Determination of the pressure that gives Nb5MoB3C3 (P3m1) a specified lattice parameter c

To establish the pressure that gives Nb5MoB3C3 (P3m1) a lattice parameter c of 14.9239 Å, within 0.0060 Å, a series of PBE calculations is run in GPAW 26.7.0. Calculations are available only at 0, 2.5, 5 and 7.5 GPa.

The first run, at 0 GPa, gives 15.0086 Å. So far the result is too high. It is known that pressure usually shortens the lattice parameters. The search therefore moves to 2.5 GPa, and the result there is 14.9615 Å. A straight line through the last two runs reaches the target at about 4.5 GPa. The nearest available setting lies at 5 GPa, where the result is 14.9216 Å. This satisfies the tolerance. The search therefore ends, having required three runs in total.